A worked search: matching a target Debye temperature among crystals that contain silicon

Our question: among 17 crystals that contain silicon, which one has a Debye temperature of 246.94 K, to within 20.00 K? Each candidate is calculated separately with GFN1-xTB in tblite. Here is the mean atomic mass of each candidate, known before the search begins.

| candidate | mean atomic mass (u) |
|---|---|
| Si6Ge5Sn (P31m) | 54 |
| Si2Sn (P3m1) | 58 |
| SiSn (P6_3mc) | 73 |
| Si5Ge3Sn2 (Cm) | 60 |
| Si7Sn (P-4m2) | 39 |
| Si5Ge5Sn2 (P3m1) | 62 |
| Si3Ge3SnC (R3m) | 54 |
| Si2GeSn (Fmm2) | 62 |
| ZrSi5N8 (F-43m) | 25 |
| SiSn2 (P3m1) | 89 |
| Si4SnC5 (Imm2) | 29 |
| SiGeSn2 (P3m1) | 85 |
| Si4Ge3Sn (Pm-3m) | 56 |
| Si7Ge3 (R3m) | 41 |
| Si5Ge6Sn (Pm) | 58 |
| Co3PdSi4 (R3) | 49 |
| Si3PbC4 (Pmm2) | 42 |

For crystals that contain silicon, earlier results suggest that a higher mean atomic mass usually goes with a lower Debye temperature. This helps us decide which candidate to try.

We start with Si5Ge6Sn. The calculation gives 341.89 K.

We are above the target, so we go to Si5Ge5Sn2, whose mean atomic mass of 62 u is higher. This gives 288.71 K.

To bring the value down toward the target, we try SiSn, with a higher mean atomic mass of 73 u. The result is 237.12 K.

This crystal matches the target closely enough, and the search is complete.